The target was a transverse speed of sound of 1.9 km/s, with a tolerance of 0.1 km/s, and the candidates were 11 crystals that contain yttrium. Each run used SevenNet-l3i5 in SevenNet and covered a single candidate.

Before the search, we gathered the volume per atom of each candidate from earlier calculations:

```
candidate                 volume per atom (Å³)
YIn2BiO6 (P-3m1)                          15.2
Y3AlN4 (Pm)                               15.8
YAlO3 (cubic perovskite)                  10.3
YNbO4 (P2/c)                              12.7
Y6O (P-31m)                               26.9
YScInN3 (P3m1)                            13.1
YTaO4 (Cmc2_1)                            13.6
Y2SiGeO7 (Cm)                             14.0
YScIn2N4 (P2/m)                           13.1
YAlGa2O6 (R3)                             10.8
Y6AlN7 (C2/m)                             14.1
```

Among crystals that contain yttrium, earlier results showed that the transverse speed of sound was mostly lower where the volume per atom was larger. The search followed this trend.

The first candidate was YTaO4, whose transverse speed of sound came out as 3.1 km/s. Being too high, the result led to the choice of Y3AlN4, a crystal with a larger volume per atom of 15.8 Å³, which yielded 3.1 km/s. The last value exceeded the target, so Y6O, with its larger volume per atom of 26.9 Å³, was calculated next, giving 1.3 km/s. After three runs, the search was stopped. The results gathered and the guiding rule placed the volume per atom of the wanted crystal between 15.8 Å³ and 26.9 Å³, but no remaining candidate had a value there. Of the crystals computed, Y6O came closest, with 1.3 km/s.